# Search among crystals of space group P4mm for a target transverse speed of sound

A transverse speed of sound of 3.12 km/s, to within 0.03 km/s, is the aim of a search among 9 crystals of space group P4mm. Candidates are calculated one at a time with PET-OMat-S in UPET 0.3.1.

Each candidate is listed below with its mean atomic mass, known in advance.

| candidate | mean atomic mass (u) |
|---|---|
| Nb2Cr2CN | 53 |
| FeNi4Pd2Pt | 87 |
| MnFeCo3Pt3 | 109 |
| MnFeCo3Pd3 | 76 |
| FeCoNi2Si8 | 38 |
| MnFeCo3Ni3 | 58 |
| MnFe4Ni3Pd2 | 67 |
| MnFe6NiPt2 | 84 |
| MnFe3Ni3Pd | 63 |

The choice is guided by earlier results for crystals of space group P4mm, in which those with a higher mean atomic mass mostly have a lower transverse speed of sound. The first candidate is MnFe3Ni3Pd, for which a transverse speed of sound of 2.91 km/s is obtained. The value lies below the target. The next candidate, MnFeCo3Ni3, has a lower mean atomic mass (58 u) and yields 3.03 km/s. Linear estimation from the last two results gives a mean atomic mass of about 54 u. The nearest remaining candidate, Nb2Cr2CN (53 u), is calculated and gives 4.24 km/s. From the results so far and the rule that guided the search, the wanted crystal is expected to have a mean atomic mass between 53 u and 58 u. No untried candidate falls in this range, so the search is ended here. The closest result was obtained for MnFeCo3Ni3, with 3.03 km/s.